Here the task is to find the strain along [010] under uniaxial stress that brings the volume per atom of Lu2ScAlO6 (C2/m) to 11.156 Å³, with a tolerance of 0.020 Å³. The runs are done with r2SCAN in the unnamed code. The runs I have available cover -3, -1.5, 0, +1.5 and +3 % and nothing in between.

I begin at 0 %, which gives 11.062 Å³. The value so far is too low. Since stretching a crystal usually gives it more volume, I move to +1.5 %, which gives 11.153 Å³. That is within the tolerance, so I stop here.